I searched 12 crystals that contain boron for one with a minimum direct gap of 0.984 eV, allowing 0.200 eV either way. The minimum direct gap of each candidate came from a separate PBE calculation in GPAW 26.7.0. Previous calculations provide the volume per atom of all candidates, as follows:

\begin{tabular}{lrr}
\hline
candidate & structure & volume per atom (Å³) \\
\hline
GaBP2 & P3m1 & 16.30 \\
GaBO3 & R-3c & 9.01 \\
B4Sb2AsP & P3m1 & 15.49 \\
BN & wurtzite & 5.96 \\
B3SbAs2 & Imm2 & 15.30 \\
BP & R-3m & 11.82 \\
B4SbAs3 & P-43m & 14.99 \\
ScB3N4 & P-43m & 7.87 \\
BAsO4 & I-4 & 12.00 \\
LuBO3 & R-3c & 11.60 \\
B4Sb3As & P-4m2 & 17.12 \\
CsBSe3 & P2\_1/c & 30.93 \\
\hline
\end{tabular}

For crystals that contain boron, earlier results suggest a trend: the volume per atom and the minimum direct gap tend to move in opposite directions, so those with a larger volume per atom mostly have a smaller minimum direct gap. This guides which one to pick.

Starting with B4Sb3As, the calculated minimum direct gap is 0.699 eV. Since the value falls short, the next candidate is GaBP2, whose volume per atom of 16.30 Å³ is smaller. The result is 0.869 eV. This crystal is the answer, since its result is within the tolerance of the target.